This section identifies which of 13 crystals that contain germanium has an effective electron mass of 0.59 mₑ, within 0.03 mₑ. The effective electron mass is calculated for one candidate at a time with PBE in CP2K. All structures had been relaxed with PBEsol prior to the calculations reported here. The table below lists the minimum direct gap of each candidate, taken from earlier calculations.

| candidate | minimum direct gap (eV) |
|---|---|
| Al2Ga2GeO8 (C2/m) | 3.0 |
| SiGe2PbO8 (Cmmm) | 0.8 |
| Ge3Sn3N8 (P-6) | 0.9 |
| HfIn2GeO7 (Cm) | 2.5 |
| Hf2GeO6 (P-3m1) | 2.4 |
| Ge3Sn3N8 (R3) | 0.8 |
| BaGeP2O8 (C2/m) | 4.4 |
| HfSiGe2O8 (I-4) | 1.8 |
| ZrGeO4 (I4_1/a) | 4.0 |
| Hf2SiGeO8 (P3m1) | 3.7 |
| SiGe2CN4O2 (P1) | 3.9 |
| Hf2GeO6 (C222) | 4.6 |
| SiGeN2O (Cc) | 3.9 |

For crystals that contain germanium, previous results show a larger effective electron mass in most cases where the minimum direct gap is larger. This relation directs the search.

The first candidate is Ge3Sn3N8 (P-6), with an effective electron mass of 0.18 mₑ.

Since the result is too low, Al2Ga2GeO8 is chosen next for its larger minimum direct gap (3.0 eV). Its calculation yields 0.34 mₑ.

A result below the target calls for a crystal with a larger minimum direct gap. The next candidate, Hf2GeO6 (C222) (4.6 eV), gives 0.63 mₑ.

Following a straight line through the two most recent results leads to a minimum direct gap near 4.4 eV. The next candidate is therefore BaGeP2O8, at 4.4 eV, giving 0.65 mₑ.

For BaGeP2O8, the value departs from the target rather than approaching it. The minimum direct gap thus accounts for only part of the variation, and further candidates are needed. Since the result is too high, ZrGeO4 is chosen next for its smaller minimum direct gap (4.0 eV). Its calculation yields 0.84 mₑ.

Contrary to the guide, the result for ZrGeO4 lies further from the target. The minimum direct gap alone does not decide the outcome, so the search proceeds. A result above the target calls for a crystal with a smaller minimum direct gap. The next candidate, Hf2SiGeO8 (3.7 eV), gives 0.60 mₑ.

The result matches the target of 0.59 mₑ within the tolerance, so this is the crystal that was looked for.